A search over biaxial strain in the (001) plane for a chosen density of CaNb2O6 (P4_2/mnm)

The aim was to find the biaxial strain in the (001) plane at which the density of CaNb2O6 (P4_2/mnm) reached 4.94 g/cm³, within 0.01 g/cm³. This was done with r2SCAN calculations in VASP. The calculations were restricted to the settings -3.6, -2.4, -1.2 and 0 %, and no other values were accessible.

Starting at -1.2 %, the first result was 4.78 g/cm³. Because stretching a crystal usually lowers its density, and the value obtained so far was too low, the appropriate next setting was -3.6 %. It gave 4.94 g/cm³. The search was complete after two runs, with 4.94 g/cm³ at -3.6 % meeting the target of 4.94 g/cm³.